How the pressure controls the lattice parameter c of Ga2Ge2Se5 (P-3m1)

The question is this. At which pressure does the lattice parameter c of Ga2Ge2Se5 (P-3m1) reach 15.0888 Å, within 0.0400 Å? Calculations with rev-vdW-DF2 in VASP 6.6.1 will answer it. Runs are possible at 0, 2, 4 and 6 GPa, and at no other setting.

The first setting is 0 GPa. It gives 15.6854 Å. The current value is too high. We recall that pressure usually shortens the lattice parameters. This points to 4 GPa as the next setting, and the calculation gives 15.0680 Å. That value falls within the tolerance, and the search stops here.